## Finding the right biaxial strain in the (100) plane for a chosen minimum direct gap in Si2N2O (Cmc2_1)

The aim is to find the biaxial strain in the (100) plane that gives Si2N2O (Cmc2_1) a minimum direct gap of 6.152 eV, within 0.020 eV. This is worked out with a series of calculations using HSE06@PBE in GPAW. The crystal structures were relaxed beforehand with PBEsol, a different method from the one used for these values. Runs are possible at 0, +1, +2 and +3 %, and at no other settings.

We start at +1 % and get 6.404 eV. The value is above the target, and it is not yet clear which way the setting should change. At 0 % the result is 6.504 eV. The last two runs, joined by a straight line, reach the target at roughly +3.5 %. So the next run is at +3 %, the nearest setting available, giving 6.158 eV. With this result inside the tolerance, the search is complete after three runs.